The pressure at which Ga2O3 (R-3c) attains a prescribed band gap

This search seeks the pressure for which the band gap of Ga2O3 (R-3c) equals 2.351 eV within 0.010 eV. All runs are PBE calculations in VASP 6.6.1. Only the settings 0, 1.5, 3 and 6 GPa are available for calculation.

At 6 GPa, the first run yields 2.637 eV. At the starting setting, which lies at one end of the range, the value came out too high. All remaining candidates lie on one side of this setting. Of these, 3 GPa was run next. Its result is 2.494 eV. A linear estimate from the last two runs places the target near 0.0 GPa. The run at 0 GPa, the nearest available setting, gives 2.344 eV. This is within the tolerance. The search is complete.

All runs described above are collected in the following table in chronological order.

| pressure (GPa) | band gap (eV) |
|---|---|
| 6 | 2.637 |
| 3 | 2.494 |
| 0 | 2.344 |